Adjusting the strain along [010] under uniaxial stress to reach a target uniaxial stress in FeCoNi (Imm2)

For FeCoNi (Imm2), a uniaxial stress of −0.551 GPa is wanted, with a tolerance of 0.100 GPa. The strain along [010] under uniaxial stress is changed from run to run, and the uniaxial stress is calculated each time with PET-OMat-S in UPET 0.3.1. Calculations can be run only at the following settings: -1, -0.5, +0.5 and +1 %.

First, the calculation is run at +1 %, giving 1.125 GPa.

A value that is too high has been obtained. As more stretching needs more tensile stress, the next run is made at +0.5 %. This run yields 0.561 GPa.

A linear estimate from the last two runs puts the target at about −0.49 %. Since the nearest setting that can be used is −0.5 %, the next run is made there. It gives −0.510 GPa.

The target is therefore met within the tolerance, and the search ends here after three runs.

For reference, every run made so far is given below, in order.

| strain (%) | uniaxial stress (GPa) |
|---|---|
| 1 | 1.125 |
| 0.5 | 0.561 |
| −0.5 | −0.510 |